Which of 10 crystals that contain titanium has a formation energy of -3.474 eV/atom, within 0.100 eV/atom? The formation energy is calculated with MACE-MPA-0 in MACE, one candidate at a time.

We begin from earlier calculations, which give the following mean nearest-neighbour distance for the candidates.

| candidate | structure | mean nearest-neighbour distance (Å) |
|---|---|---|
| Ba3HfTi2O9 | P4mm | 2.17 |
| Ti3Co2NiSi3 | Amm2 | 2.42 |
| TiNbN2 | I4_1/amd | 2.12 |
| RbTiCuN2 | P-4m2 | 2.21 |
| TiTaSi4 | F222 | 2.57 |
| ZrTiSi2 | Pmc2_1 | 2.53 |
| TiNbCN | I-4m2 | 2.16 |
| TiAs | NiAs type | 2.63 |
| Zr2TiNbSi4 | Pmm2 | 2.63 |
| Y3TiO6 | P-62m | 2.06 |

In crystals that contain titanium, as earlier results show, the formation energy is mostly higher where the mean nearest-neighbour distance is larger. This points to which candidate to take. For the first candidate, Ba3HfTi2O9, the calculation gives -3.313 eV/atom. The value exceeds the target, which points to a crystal with a smaller mean nearest-neighbour distance. TiNbN2 has 2.12 Å, and its calculation gives -1.368 eV/atom. For TiNbN2, the value went the wrong way, contrary to the rule of thumb. The mean nearest-neighbour distance clearly does not decide everything, and we go on. Since the value is too high, we choose Y3TiO6, whose mean nearest-neighbour distance is smaller, at 2.06 Å. Its result is -3.405 eV/atom. This is the crystal we were looking for, so the search ends here.